The task is to find the share of As replaced by P at which Ga3SbAs2 (Imm2) has a volume per atom of 24.51 Å³, within 0.10 Å³. Calculations with PBEsol in VASP 6.6.1 provide the answer. You can run the calculation only at 0, 25, 50, 75 and 100 %.

Run one uses 25 % and returns 24.01 Å³.

The value is below the target. A single run gives no direction, so you try 75 % next and get 23.03 Å³.

Since the result moved away from the target, you go the other way to 0 %. The result is 24.51 Å³.

With this result the search is complete.

Here are all the runs so far, listed in the order in which they were done.

```
share replaced (%),volume per atom (Å³)
25,24.01
75,23.03
0,24.51
```